Which strain along [001] under uniaxial stress brings GaAs (zinc blende) to the desired volume per atom

Using SCAN in GPAW, I searched for the strain along [001] under uniaxial stress at which the volume per atom of GaAs (zinc blende) equals 23.090 Å³, within a tolerance of 0.020 Å³. The calculations can only be carried out at 0, +1.5, +3 and +4.5 %, so the answer is limited to these settings.

A first run at 0 % gave a value of 22.818 Å³. It is known that stretching a crystal usually gives it more volume. As the value was too low, the next run used +1.5 %, and the result was 22.957 Å³.

A linear estimate from the last two runs places the target at about +2.9 %. I ran the nearest available setting, +3 %, and obtained 23.096 Å³. With this result the target is met within the tolerance, after three runs.